Choosing the strain along [0001] under uniaxial stress for BP (wurtzite) to reach a set Young's modulus

The target is a Young's modulus of 365.0 GPa for BP (wurtzite), to within 1.0 GPa. Runs with PBEsol in Quantum ESPRESSO 7.5 at different values of the strain along [0001] under uniaxial stress are used to locate it. The available settings for this search are 0, +1, +2 and +3 %, so the answer has to be taken from these alone.

A first calculation at 0 % gives a value of 371.8 GPa.

The starting setting was at one end of the range, and the value it produced is too high. This leaves only settings on one side to try. We therefore continue with +1 %, which yields 365.6 GPa.

Since this matches the target of 365.0 GPa within the tolerance, no further runs are needed.